# Finding the right biaxial strain in the (10-10) plane for a chosen volume per atom in MoSiC2 (P3m1)

Calculations with PBEsol, run in CP2K 2026.2, are used to find the biaxial strain in the (10-10) plane that brings the volume per atom of MoSiC2 (P3m1) to 11.696 Å³, allowing 0.020 Å³ either way. Any answer has to come from a short list, since runs are available at 0, +1, +2 and +3 % and nowhere in between.

A first calculation at 0 % comes out at 11.543 Å³. At this point the value is too low. It is well established that stretching a crystal usually gives it more volume, so +2 % is the sensible next step. It gives 11.845 Å³. A linear estimate from the last two runs points to roughly +1.0 %, so the next run is at +1 %, the nearest available, giving 11.690 Å³. The result is within the tolerance, so the search finishes after three runs.

The full sequence of calculations, as described above, is set out in the table below.

| strain (%) | volume per atom (Å³) |
|---|---|
| 0 | 11.543 |
| 2 | 11.845 |
| 1 | 11.690 |